The mean nearest-neighbour distance of TaWMo2Si8 (Cmm2) is to be brought to 2.6024 Å, within 0.0010 Å, by choosing the pressure. Calculations use PBEsol in VASP. Only the settings 0, 1.5, 3 and 6 GPa are available for calculation.

At 0 GPa, the first run yields 2.6081 Å.

The last result was too high. The relevant physical fact is that pressure usually brings the atoms closer together. Accordingly, 1.5 GPa was chosen next. This run gave 2.6026 Å.

This result matches the target of 2.6024 Å within the tolerance. The search ends here, after two runs.